Here the task was to find, among 11 crystals with the half-Heusler structure, a crystal with a density of 10.7 g/cm³ (tolerance 0.2 g/cm³). We worked through them one by one with MS2 calculations in GPAW 26.7.0.

What we knew going in was the mean atomic mass of each candidate, shown below.

```
candidate  mean atomic mass (u)
LiAgS                      49.0
TaFeSb                    119.5
HfPdGe                    119.2
ZrRhAs                     89.7
MgCuSn                     68.9
VFeSb                      76.2
ScNiSb                     75.1
LiInC                      44.6
LiAlSi                     20.7
YNiSb                      89.8
LiGaC                      29.6
```

We relied on a trend from earlier results for crystals with the half-Heusler structure: a higher mean atomic mass mostly came with a higher density. We picked YNiSb to start with, and it came out at 7.2 g/cm³. To bring the value up, the next pick had a higher mean atomic mass. It was TaFeSb, whose mean atomic mass was 119.5 u, and the result was 11.7 g/cm³. From the last two results, a straight line gave about 112.9 u as the mean atomic mass to aim for. Among the remaining crystals HfPdGe was closest, at 119.2 u, and it gave 10.6 g/cm³. That matched the target of 10.7 g/cm³, and the search ended after three runs.